We vary the biaxial strain in its plane for ZrHf2Se4S2 (single layer). The goal is a band gap of 0.753 eV, within 0.020 eV. The calculations use PBE in VASP. Only a fixed set of settings is available. These are -2, -1, 0, +1 and +2 %.

A first run at 0 % gives 0.643 eV. Too low so far. A single run cannot show the direction. We therefore try +2 %, which gives 0.867 eV. A linear estimate from the last two runs points to about +1.0 %. We take the nearest setting, +1 %. The result is 0.759 eV. The tolerance is met. The search took three runs in total.